# Selecting among crystals of space group Cm by longitudinal speed of sound

Calculations with UPET at the PET-OMat-S level are applied to 12 crystals of space group Cm, one at a time, to find a crystal whose longitudinal speed of sound is 6.593 km/s within 0.100 km/s.

Earlier calculations provide the volume per atom for every candidate, as summarised below.

| candidate | volume per atom (Å³) |
|---|---|
| Ge5SnTe4Se2 | 27.8 |
| Ge6Te5Se | 27.7 |
| Zr2Hf4C5N | 12.6 |
| Al3GaIn2SbAs5 | 26.5 |
| ZrCr4Mo3N8 | 9.5 |
| CsGeBr2Cl | 37.2 |
| Si9GeSn2 | 22.9 |
| Al2Ga6In4Sb9As3 | 30.4 |
| K4Na2Al2As3P | 27.5 |
| Cd5PbS6 | 27.7 |
| Ga3In2SbAs4 | 27.3 |
| SiGe4Sn5 | 29.4 |

Earlier results for crystals of space group Cm show that those with a larger volume per atom mostly have a lower longitudinal speed of sound, and this trend guided the choice of candidates.

The search starts with Ga3In2SbAs4, for which the calculation gives 4.149 km/s.

Too low a result leads next to Si9GeSn2, whose volume per atom of 22.9 Å³ is smaller, and the calculation gives 6.269 km/s.

Since the target is undershot, the next candidate is Zr2Hf4C5N, whose volume per atom is smaller at 12.6 Å³, and it returns 6.571 km/s.

The crystal thus satisfies the requirement, and the search concluded after three runs.